This search addresses the strain along [111] under uniaxial stress at which MgO (rock salt) attains a mean nearest-neighbour distance of 2.1219 Å (tolerance 0.0008 Å), using LAMMPS at the rigid-ion Morse level. Runs could be performed at 0, +1, +2 and +3 % only.

The first run, at +1 %, gives 2.1239 Å.

The current value was too high. Given that stretching a crystal usually moves its atoms apart, a run at 0 % was carried out, and 2.1201 Å was found. No setting meets the tolerance. The neighbouring settings 0 % and +1 % give results either side of the target of 2.1219 Å, but neither lies close enough. The nearer is 0 %, with 2.1201 Å, and a straight line between the two results reaches 2.1219 Å at about +0.5 %.